The aim of this part was to find the biaxial strain in the (0001) plane at which the mean nearest-neighbour distance of BaCaSb4O12 (P-31m) reached 2.079 Å, within 0.001 Å. To answer this, calculations were run with PBEsol in VASP 6.6.1. Runs were possible only at the settings -1.6, -0.8, 0, +0.8 and +1.6 %, so the calculations were limited to these values.

At 0 %, the first calculation gave 2.066 Å. At this point the value was too low. From physics, stretching a crystal usually moves its atoms apart. Following this, +1.6 % was run next and gave 2.079 Å. The run at +1.6 % gave 2.079 Å, which met the target of 2.079 Å. In total, two runs were needed.